The mean nearest-neighbour distance of Y2Sc2InN5 (R3m) depends on the biaxial strain in the (11-20) plane. The setting at which it reaches 2.29 Å, within 0.01 Å, is located here by calculations with AM05 in SIESTA. Only the settings -4.5, -3, -1.5 and 0 % are accessible to calculation.

Starting at 0 %, one obtains 2.32 Å.

At this stage the result is too high. It is known that stretching a crystal usually moves its atoms apart, and the search therefore moves to -1.5 %, where the value is 2.29 Å. The result is thus close enough to the target, and the search is complete after two runs.